# Which of the crystals with the Heusler structure that contain rhodium meets a target maximum zone-centre phonon frequency without LO shift?

Which of 8 crystals with the Heusler structure that contain rhodium has a maximum zone-centre phonon frequency without LO shift of 401.2 cm⁻¹, within 5.0 cm⁻¹? To answer this, the maximum zone-centre phonon frequency without LO shift is calculated candidate by candidate at the PBEsol level using the unnamed plane-wave code. The table below lists the previously known mean atomic mass of each candidate.

```
candidate  mean atomic mass (u)
Al2NiRh                   53.89
LuMnRh2                  108.93
MnRh2Ge                   83.35
TiMnRh2                   77.16
Cu2AgRh                   84.47
MnRh2Sn                   94.87
Al2CuRh                   55.10
LiSc2Rh                   49.94
```

Among crystals with the Heusler structure that contain rhodium, previous calculations show that a higher mean atomic mass generally accompanies a lower maximum zone-centre phonon frequency without LO shift. The selection is informed by this correlation.

1. The first candidate, MnRh2Ge, gives a maximum zone-centre phonon frequency without LO shift of 247.2 cm⁻¹.
2. The result is below the target, so LiSc2Rh, with a lower mean atomic mass of 49.94 u, is calculated next and gives 399.8 cm⁻¹.

Agreement with 401.2 cm⁻¹ is achieved within the tolerance, identifying this crystal as the one sought.